Target: a maximum atomic spin moment of 4.3 μB ± 0.1 μB, among 12 crystals that contain mercury. Each maximum atomic spin moment is calculated individually with PBEsol in VASP.

Known values of volume per atom from earlier calculations are collected here for all candidates.

| candidate | volume per atom (Å³) |
|---|---|
| Co6HgSn (R-3m) | 12.7 |
| FeNiHgPb (P4mm) | 16.6 |
| Mn2HgTe3 (I-4m2) | 31.6 |
| MgCoHg2O4 (Cm) | 14.0 |
| LiNdMgHg (F-43m) | 23.4 |
| CoHgO2 (R3m) | 13.6 |
| MnHg2S3 (I-4m2) | 23.4 |
| MnHgSe2 (P3m1) | 26.6 |
| ZnCrFeHg (P4mm) | 14.7 |
| CrHg2Ge2 (Imm2) | 21.3 |
| Cr2HgS4 (spinel) | 18.8 |
| Mn2NiHg3 (P4/mmm) | 16.4 |

Earlier results for crystals that contain mercury show that those with a larger volume per atom mostly have a larger maximum atomic spin moment. This guides the choice of the next candidate.

For FeNiHgPb, the first candidate, the calculated maximum atomic spin moment is 2.6 μB. Since the value is too low, we choose LiNdMgHg, whose volume per atom is larger at 23.4 Å³. The result is 3.2 μB. Below the target, so the search turns to a larger volume per atom. Mn2HgTe3, at 31.6 Å³, yields 4.2 μB. This crystal meets the target of 4.3 μB within tolerance, so the search stops.